It was to be found at which biaxial strain in the (001) plane the minimum direct gap of MgSiO3 (Cmcm) comes to 5.15 eV, within 0.03 eV. For this, calculations were run with PBEsol+D3 in SIESTA 5.4.2. All structures used here had first been relaxed with HSE06. Runs can only be carried out at the following settings: -3, -2, -1 and 0 %.

A value of 5.04 eV was obtained from the first run, at 0 %. Since the first run already used an extreme setting and its value came out too low, the search could only continue in one direction. The next run was made at −2 %, which gave 5.39 eV.

A linear estimate from the last two runs puts the target at about −0.6 %, so the nearest setting available, −1 %, was used next. It gave 5.21 eV. Neither −1 % nor 0 % gives a result within the tolerance, although the target of 5.15 eV lies between their results and no available setting lies between them. The closest value, 5.21 eV, was obtained with −1 %. The target would be reached at about −0.6 % on a straight line between the two.